The question here is which of 13 crystals that contain vanadium has a formation energy of −0.67 eV/atom, within 0.09 eV/atom. We calculate the formation energy one candidate at a time, with PBE in SIESTA 5.4.2.

For reference, the candidates and their volumes per atom from earlier calculations are:

```
candidate     structure  volume per atom (Å³)
VW2N3             P-6m2                   9.9
HfTi2VSi4          Pmm2                  15.4
Ti4V2CN           P-3m1                  13.2
VMn3O8             C2/m                   9.6
ScVC2              R-3m                  10.5
TiVSi      half-Heusler                  18.2
V4Ag5            I4/mmm                  16.2
Zr2V2ReW           C2/m                  17.4
Nb2VSn             Ama2                  17.9
VCrN2              Pmm2                   8.4
Sr2ScVO6         P4/mmm                  12.7
VNiSi      half-Heusler                  13.7
TaNbVN3              P3                  10.9
```

The search draws on a trend seen in earlier results for crystals that contain vanadium: a larger volume per atom mostly comes with a higher formation energy.

For ScVC2, the first candidate, we get −0.56 eV/atom. That is too high, so we move to a crystal with a smaller volume per atom: VW2N3, at 9.9 Å³. It gives −0.68 eV/atom. Since the value is within the tolerance, this is the crystal the search was meant to find.